### A crystal with the wanted density, picked from crystals of space group P4/nmm that contain antimony

Which of these 10 crystals of space group P4/nmm that contain antimony has a density of 6.848 g/cm³, give or take 0.100 g/cm³? We work through them one by one with r2SCAN runs in the unnamed code.

The candidates with their known mean atomic mass:

```
candidate  mean atomic mass (u)
YInPt2Sb                 143.13
LaZnSbSe                 101.26
NbGeSb                    95.77
Sc2Sb                     70.56
LiMgSb                    51.00
KCdSb                     91.09
La2SbTe3                 130.40
LaZnSbO                   85.51
SrCu2Sb2                  91.65
LaZnSbS                   89.53
```

Earlier results for crystals of space group P4/nmm that contain antimony show that those with a higher mean atomic mass mostly have a higher density, which helps pick the next candidate.

1. The first run is NbGeSb, giving 8.316 g/cm³.
2. Too high, so we chose Sc2Sb, with a lower mean atomic mass of 70.56 u. It gives 5.058 g/cm³.
3. A straight line through the last two results puts the target at a mean atomic mass of about 84.41 u. Of those left, LaZnSbO (85.51 u) is closest, and it gives 6.618 g/cm³.
4. The linear estimate points to a mean atomic mass of about 87.71 u. Closest among the rest is LaZnSbS, with 89.53 u. Result: 5.804 g/cm³.
5. The result for LaZnSbS goes against the guide, so there is more at play than mean atomic mass. We keep going. Since the value is too low, we move to a higher mean atomic mass and calculate SrCu2Sb2 (91.65 u), which yields 6.788 g/cm³.

This is the crystal we were looking for, found after five runs.